# Tuning the mean nearest-neighbour distance of CdSn3S4 (Pm-3m) by biaxial strain in the (001) plane

Using MACE 0.3.16 with MACE-MPA-0, I determine at which biaxial strain in the (001) plane the mean nearest-neighbour distance of CdSn3S4 (Pm-3m) is 2.8796 Å, to within 0.0050 Å. I can run the calculations only at the following settings: -2.4, -1.6, -0.8 and 0 %.

Run 1 is at 0 %. It gives 2.8883 Å. So far the value is too high. It is known that stretching a crystal usually moves its atoms apart. I therefore choose -1.6 % as the next setting and obtain 2.8420 Å. The results at -1.6 % and 0 % bracket the target. Next I take -0.8 %, between the two, with a result of 2.8651 Å. Result of the search: no setting qualifies. The target of 2.8796 Å sits between the values from -0.8 % and 0 %, two neighbouring settings, and both miss the tolerance. The best I have is 0 %, at 2.8883 Å. A straight line through both results crosses 2.8796 Å at about -0.30 %.